**Setting the maximum zone-centre phonon frequency without LO shift of CuSn (NiAs type) by variation of pressure**

Using vdW-DF-cx in SIESTA 5.4.2, runs on CuSn (NiAs type) are made at several values of pressure until the maximum zone-centre phonon frequency without LO shift comes to 263 cm⁻¹, within 2 cm⁻¹. It should be recorded that runs were possible at 0, 2, 4 and 6 GPa and at no other settings.

The series began at 0 GPa, with a result of 231 cm⁻¹.

Since the first run already sat at the end of the range and fell short of the target, the only settings left to test are on the opposite side. Setting 4 GPa was taken next and gave 264 cm⁻¹.

The target is thus met within the tolerance, and the search concludes.